PbS (rock salt): setting the bulk modulus by changing the share of S replaced by Te

The target is a bulk modulus of 37.4 GPa for PbS (rock salt), with a tolerance of 0.6 GPa. The share of S replaced by Te is varied, and each setting is calculated with PET-OMat-S in UPET 0.3.1. Only the values 0, 25, 50, 75 and 100 % can be sampled in the calculations.

The starting point is 75 %. It gives 42.8 GPa. Too high so far. To find the direction, a second run is made at 25 %, giving 47.1 GPa. The last step went the wrong way. The next run is at 100 %, on the other side, and gives 37.3 GPa. This meets the target of 37.4 GPa within the tolerance. The search ends.